**Finding the biaxial strain in the (001) plane at which SiGe5N8 (Pm) reaches a target volume per atom**

We sought the biaxial strain in the (001) plane at which the volume per atom of SiGe5N8 (Pm) reaches 12.54 Å³, within 0.01 Å³, using SevenNet-l3i5 calculations in SevenNet 0.13.0. Only the settings 0, +0.5, +1 and +1.5 % are accessible in the present set of runs.

Our initial setting of 0 % gives 12.33 Å³. At this stage the result was too low. It is known that stretching a crystal usually gives it more volume, so +1 % was chosen next, giving 12.47 Å³. From a straight line through the two most recent points, the target lies at roughly +1.50 %. At +1.5 %, the closest setting available, we obtain 12.54 Å³. After three runs, the setting +1.5 % gives 12.54 Å³, which meets the target of 12.54 Å³.

Below, each run discussed in this section is listed in the sequence in which it was made.

| strain (%) | volume per atom (Å³) |
|---|---|
| 0 | 12.33 |
| 1 | 12.47 |
| 1.5 | 12.54 |